Finding the pressure that gives ZnS (zinc blende) the wanted volume per atom

At which pressure does the volume per atom of ZnS (zinc blende) reach 19.586 Å³, within 0.100 Å³? We answer this with calculations using CHGNet 0.3.0 in the chgnet package. The available settings are 0, 3, 6, 9 and 12 GPa, and runs can only be done at these values.

The calculation at 0 GPa comes first and gives 20.210 Å³.

Our result is too high, so we need to move the setting. We know that pressure lowers the volume per atom. That points us to 3 GPa, which gives 19.544 Å³.

This falls within the tolerance, so the search is finished.